We want to find the strain along the line at right angles to a shortest lattice vector under uniaxial stress that brings the minimum direct gap of GaTe (single layer) to 1.660 eV, within 0.010 eV. The minimum direct gap is calculated with PBEsol+D3, using GPAW 26.7.0. Before these calculations, the structures were relaxed with PBEsol. Calculations can be run only at the following settings: 0, +1, +2 and +4 %.

At 0 %, the first calculation gives 1.392 eV. The starting setting sat at the edge of what is available, and the value it produced is too low. That leaves only settings on one side. Running +2 % next gives 1.558 eV. Drawing a straight line through the last two results gives about +3.2 % for the target. The closest setting that can be run is +4 %. It gives 1.666 eV. That result is close enough to 1.660 eV, and the search stops.

The table below lists every run described above, in the order in which they were carried out.

| strain (%) | minimum direct gap (eV) |
|---|---|
| 0 | 1.392 |
| 2 | 1.558 |
| 4 | 1.666 |